## Selecting from crystals that contain oxygen by density

Among 11 crystals that contain oxygen, which one has a density of 10.49 g/cm³, within 0.20 g/cm³? To answer this, we calculate the density with rVV10 in VASP 6.6.1, one candidate after another.

The table gives the mean atomic mass of each candidate. These values are known in advance.

\begin{tabular}{lr}
\hline
candidate & mean atomic mass (u) \\
\hline
CuSnO2 (P4/nmm) & 54 \\
ZrTiPb2O6 (P4mm) & 65 \\
CdHgO2 (Pmmn) & 86 \\
SnO (Pmn2\_1) & 67 \\
Nb2S3O (Pm) & 50 \\
MgGe3O4 (Amm2) & 38 \\
HgO (Pnma) & 108 \\
GeSnO4 (P-3m1) & 43 \\
CdSnO2 (P4mm) & 66 \\
Zn3CdO4 (R-3m) & 47 \\
ZnO (P4/mmm) & 41 \\
\hline
\end{tabular}

Earlier results suggest a rule that holds for crystals that contain oxygen. Where the mean atomic mass is higher, the density is mostly higher as well. We follow this rule in choosing candidates.

The first candidate is GeSnO4. Its density comes out as 5.62 g/cm³. The result lies below the target. We therefore turn to a crystal with a higher mean atomic mass: HgO, at 108 u. Its value is 10.49 g/cm³. This is the crystal we were looking for.